The goal is an electron affinity of 5.045 eV, within 0.100 eV. The candidates are 10 films that contain sulfur. We calculate them one after the other with r2SCAN+D4, using VASP 6.6.1. Before these calculations, the structures were relaxed with a different method, r2SCAN.

We already know the band gap of every candidate from earlier calculations:

| candidate | crystal structure | film | band gap (eV) |
|---|---|---|---|
| MgCdS2(11-20) | R3m | 8.1 Å | 2.903 |
| KAgSb2S4(100) | C2 | 17.1 Å | 1.507 |
| Hg2TeS(11-20) | R3m | 8.8 Å | 0.993 |
| LaSO(110) | Cmce | 10.7 Å | 2.213 |
| NaHS(010) | P2_1/m | 9.0 Å | 3.857 |
| ZnCd2SeS2(100) | I-4m2 | 6.1 Å | 1.938 |
| HgS(10-10) | wurtzite | 10.8 Å | 0.709 |
| MgS2(11-20) | R-3m | 3.9 Å | 2.119 |
| ZnS(110) | zinc blende | 11.4 Å | 2.932 |
| SrSO3(010) | P2_1/m | 10.5 Å | 4.536 |

Which candidate comes next? For films that contain sulfur, earlier results help. A larger band gap there mostly means a smaller electron affinity.

1. For ZnCd2SeS2(100), the first candidate, the electron affinity is 3.893 eV.
2. Too low. We move to a smaller band gap and choose HgS(10-10), whose band gap is 0.709 eV. The result is 5.036 eV.

This is the crystal we were looking for.